The task is to find which of 8 crystals that contain sulfur has a maximum zone-centre phonon frequency without LO shift of 429.22 cm⁻¹, within 7.00 cm⁻¹. The maximum zone-centre phonon frequency without LO shift is calculated for one candidate at a time, with SevenNet-0 in SevenNet 0.13.0. Earlier calculations give the mean nearest-neighbour distance of each candidate. The table lists them.

| candidate | mean nearest-neighbour distance (Å) |
|---|---|
| MgMnS2 (R3m) | 2.44 |
| GaCuS2 (P3m1) | 2.26 |
| Zr2SN (R-3m) | 2.40 |
| Al3GaS6 (Cm) | 2.31 |
| TiSnSO2 (P4/mmm) | 2.22 |
| AlCu2BS4 (I-4) | 2.08 |
| Cd6TeSeS4 (P3m1) | 2.61 |
| Sn4Se3S5 (Cm) | 2.64 |

Earlier results for crystals that contain sulfur show a trend. Those with a larger mean nearest-neighbour distance mostly have a lower maximum zone-centre phonon frequency without LO shift. This guides the choice. The rule applies only to crystals that contain sulfur. The opening candidate is AlCu2BS4, with a result of 550.01 cm⁻¹. The result is too high. Next comes Al3GaS6, with a larger mean nearest-neighbour distance of 2.31 Å. Its value is 433.90 cm⁻¹. That is the crystal looked for. No further candidates are needed.